Finding the pressure that gives GaAlSb2 (P-4m2) a chosen band gap

Our goal: tune the pressure until the band gap of GaAlSb2 (P-4m2) comes to 0.379 eV, to within 0.008 eV. Each run is a PBEsol calculation done in Quantum ESPRESSO. These calculations use structures that were relaxed with a different method, PBE. Keep in mind that runs are possible only at 0, 1, 2 and 4 GPa, and at no other setting.

Starting at 0 GPa, we get 0.286 eV. Starting at the edge of the available settings gave a value below what we want. Nothing lies past that edge, so the search can only continue inward, with 1 GPa. That run gives 0.359 eV.

Closer, but not there yet. Going further, to 2 GPa, gives 0.398 eV. We end up with 1 GPa and 2 GPa, two neighbouring settings whose results bracket 0.379 eV without either falling within the tolerance. The closer one is 2 GPa, at 0.398 eV. A straight line between them crosses the target at about 1.5 GPa.